We look among 11 crystals that contain nitrogen for one with a mean nearest-neighbour distance of 1.9622 Å, to within 0.0100 Å. Each candidate is calculated separately with PBEsol in the unnamed plane-wave code.

The table below gives the known mean atomic mass of each candidate.

| candidate | structure | mean atomic mass (u) |
|---|---|---|
| Ga2AsN3 | Imm2 | 42.73 |
| Sc5GaN6 | P-3m1 | 31.55 |
| In4SbPN2 | Cm | 80.00 |
| Hf4BN3 | Pm-3m | 95.85 |
| InBN2 | Cm | 38.41 |
| HfNbRu2N4 | P3m1 | 66.20 |
| YGa2In3N6 | P3m1 | 54.74 |
| Ti2TaNbN4 | Cmmm | 53.20 |
| Sc2AlGa2N5 | I-4m2 | 32.64 |
| ScAl3Ga2N6 | C2/m | 29.12 |
| Zr2Ta3NbN6 | P-6m2 | 75.19 |

Among crystals that contain nitrogen, a higher mean atomic mass has mostly gone with a larger mean nearest-neighbour distance in earlier results, and this guides which candidate to try next.

The calculation for Zr2Ta3NbN6, our first candidate, returns 2.1976 Å.

Since the value is too high, the next choice is Ga2AsN3, whose mean atomic mass of 42.73 u is lower. It yields 1.9659 Å.

This crystal meets the target of 1.9622 Å within the tolerance, so it is the one we were looking for, found after two runs.